## Which of the crystals that contain barium has the wanted minimum direct gap?

This section looks for a crystal among 13 crystals that contain barium whose minimum direct gap is 9.7 eV, give or take 0.3 eV. Candidates are calculated one by one with GLLB-SC in GPAW 26.7.0. Before these calculations, all structures were relaxed with PBE.

The mean atomic mass is already known for each candidate and is listed below.

```
candidate          mean atomic mass (u)
Ba2HfTiO6 (P4mm)                   59.7
Ba2CaHf3O9 (Amm2)                  66.3
BaCaSeO (P4/mmm)                   68.1
Ba2NF (P-3m1)                      76.9
Ba3BiN (P6_3/mmc)                 127.0
BaHfO2F2 (R3m)                     64.3
BaO2 (I4/mmm)                      56.4
BaPbAsI (Pmm2)                    136.6
Ba2I2O (Cmmm)                     108.9
BaAg2SnS4 (I222)                   75.0
Ba2MgF6 (P-3m1)                    45.9
BaPbPI (Pmm2)                     125.6
BaZrAl2O6 (R32)                    37.9
```

Looking at earlier results for crystals that contain barium, a higher mean atomic mass usually comes with a smaller minimum direct gap. The search makes use of this.

1. The search opens with Ba2MgF6, and its minimum direct gap is 11.0 eV.
2. Since the result is above the target, the next candidate should have a higher mean atomic mass. We pick Ba2HfTiO6 (59.7 u), which gives 4.7 eV.
3. A linear estimate from the last two results points to a mean atomic mass near 48.7 u. The nearest remaining candidate is BaO2, at 56.4 u, which yields 5.6 eV.

Taken together, the results and the rule behind the search suggest that the wanted crystal has a mean atomic mass somewhere between 45.9 u and 56.4 u. Among the candidates not yet tried, there is none in that range, and so the search closes without a match. Of everything computed, Ba2MgF6's 11.0 eV came nearest.